We search 11 films with (11-20) faces for a surface energy of 1.09 J/m², allowing 0.05 J/m². The candidates are calculated one after another with PET-OMAD-S+D3(BJ), using UPET.

We begin from earlier calculations, which give the following mean nearest-neighbour distance for the candidates.

```
candidate	crystal structure	film	mean nearest-neighbour distance (Å)
Cd2SeS(11-20)	R3m	6.3 Å	2.49
Al4InP5(11-20)	R3m	5.9 Å	2.35
Al2CS(11-20)	R3m	8.7 Å	2.00
Ga3In2P5(11-20)	R3m	5.9 Å	2.38
MgGeSe3(11-20)	R3c	6.6 Å	2.39
Ga5As4P(11-20)	R3m	6.0 Å	2.40
B3SbAs2(11-20)	P3m1	5.2 Å	2.05
Al3As2P(11-20)	P3m1	5.9 Å	2.38
Zn4CdTe2Se3(11-20)	R3m	6.2 Å	2.46
ZnTe(11-20)	wurtzite	8.6 Å	2.57
InN(11-20)	wurtzite	7.2 Å	2.09
```

Earlier results for films with (11-20) faces show that those with a larger mean nearest-neighbour distance mostly have a lower surface energy. This guides the choice.

We begin with Ga5As4P(11-20). Its surface energy comes out as 0.99 J/m². To bring the value up, we pick a crystal whose mean nearest-neighbour distance is smaller: Al4InP5(11-20), at 2.35 Å. The result is 1.23 J/m². The value exceeds the target, which points to a crystal with a larger mean nearest-neighbour distance. MgGeSe3(11-20) has 2.39 Å, and its calculation gives 0.32 J/m². Too low. A smaller mean nearest-neighbour distance should help, so the next candidate is Ga3In2P5(11-20), with a mean nearest-neighbour distance of 2.38 Å. It gives 1.06 J/m². No further crystals need to be checked, since this one is within the tolerance of the target.